This part of the data set asks at which pressure the volume per atom of Pb2TeS (P4/nmm) reaches 28.496 Å³, within 0.200 Å³. The answer comes from calculations with CHGNet 0.3.0 in the chgnet package. The data set contains runs for 0, 1.5, 3 and 4.5 GPa, and for no other settings.

The first run, at 0 GPa, gives 31.958 Å³. We know that pressure lowers the volume per atom. With the value so far too high, the next run is placed at 3 GPa. It gives 29.445 Å³.

A straight line through the last two runs reaches the target at about 4.1 GPa. The nearest available setting is 4.5 GPa, which gives 28.611 Å³. The result is within the tolerance, so the search stops here.